# Finding a target bulk modulus among elemental crystals

The question here was which of the 13 elemental crystals reaches a bulk modulus of 57.41 GPa to within 9.00 GPa. I used PET-MAD-S 1.6 in UPET and calculated the candidates one after the other.

The following table shows the mean nearest-neighbour distance of the candidates, as known from earlier calculations.

| candidate | mean nearest-neighbour distance (Å) |
|---|---|
| Ba (bcc) | 4.3411 |
| Ta (bcc) | 2.8662 |
| Cu (hcp) | 2.5269 |
| Al (hcp) | 2.8161 |
| Bi (bcc) | 3.4273 |
| Te (P3_121) | 2.8307 |
| Ge (P4_32_12) | 2.4893 |
| C (P6_3/mmc) | 1.5377 |
| Zr (fcc) | 3.2208 |
| Li (R-3m) | 3.0928 |
| Hf (hcp) | 3.1405 |
| Si (Ia-3) | 2.3245 |
| Rh (fcc) | 2.6892 |

Among elemental crystals, a larger mean nearest-neighbour distance mostly goes with a lower bulk modulus, according to earlier results. This helped me decide which candidate to try.

My first calculation was for Ta, with a result of 136.25 GPa. Since the result was above the target, I moved to a larger mean nearest-neighbour distance and tried Bi (3.4273 Å), which gave 56.31 GPa. That meets the target of 57.41 GPa within the tolerance, so this is the crystal I wanted, found after two runs.